Working out the biaxial strain in the (001) plane needed for a given density in Nb2Re2TeSe7 (Pm)

The question was at which biaxial strain in the (001) plane the density of Nb2Re2TeSe7 (Pm) would reach 8.121 g/cm³, within 0.040 g/cm³, and we answered it with PBE+D3(BJ) calculations in VASP. Only the settings -3, -1.5, 0, +1.5 and +3 % are admissible for the calculations.

To begin with we ran at 0 %, and the result was 8.287 g/cm³.

Since stretching a crystal usually lowers its density, and our value was too high, we went to +3 % next. It came out at 7.935 g/cm³.

A straight line through the last two runs reached the target at about +1.4 %. The nearest setting available was +1.5 %, and it gave 8.110 g/cm³.

That landed within the tolerance, which ended the search.